Tuning the minimum direct gap of MgO (rock salt) by strain along [001] under uniaxial stress

Using GPAW 26.7.0 with HSE06@PBE, I determine at which strain along [001] under uniaxial stress the minimum direct gap of MgO (rock salt) is 6.455 eV, to within 0.010 eV. The crystal structures were relaxed beforehand with PBEsol. I can run the calculations only at the following settings: -1.6, -0.8, 0, +0.8 and +1.6 %.

I begin with a run at 0 % and obtain 6.516 eV. The result exceeds the target. To see which way to move, I make a second run at -0.8 %, which gives 6.551 eV. From a straight line through the last two results, I expect the target near +1.39 %. At +1.6 %, the nearest setting I can use, the result is 6.387 eV. I estimate the target at about +0.60 % with a straight line through the previous two runs. Running at +0.8 %, the nearest setting, I obtain 6.450 eV. That meets the target of 6.455 eV within the tolerance, and the search ends after four runs.